The goal is to find, among 11 crystals of space group P3m1 that contain phosphorus, one with a lattice parameter a of 3.840 Å ± 0.050 Å. Each candidate is calculated with r2SCAN+D3(BJ) in the unnamed code.

The table below lists the known mean atomic mass for every candidate.

```
candidate  mean atomic mass (u)
Al4PN3                     22.6
Al3AsP2                    36.3
Ga3AsP2                    57.7
Sb2PI                     100.3
Y2Bi2PCl                  110.4
AlB5PN5                    15.2
InB5PN5                    22.5
GaB5PN5                    18.7
TiPBr                      52.9
LiPO2                      17.5
AlGa2P3                    43.2
```

The choice of candidate follows a trend seen in earlier results for crystals of space group P3m1 that contain phosphorus: a higher mean atomic mass mostly comes with a larger lattice parameter a.

1. For Y2Bi2PCl, the first candidate, the calculated lattice parameter a is 3.917 Å.
2. Too high. The next candidate, Sb2PI, has a lower mean atomic mass of 100.3 u and gives 3.958 Å.
3. Sb2PI goes against the rule of thumb: its result is further from the target, so other factors besides the mean atomic mass matter. Since the value is too high, we choose Ga3AsP2, whose mean atomic mass is lower at 57.7 u. The result is 3.887 Å.

It is the crystal that was looked for, found after three runs.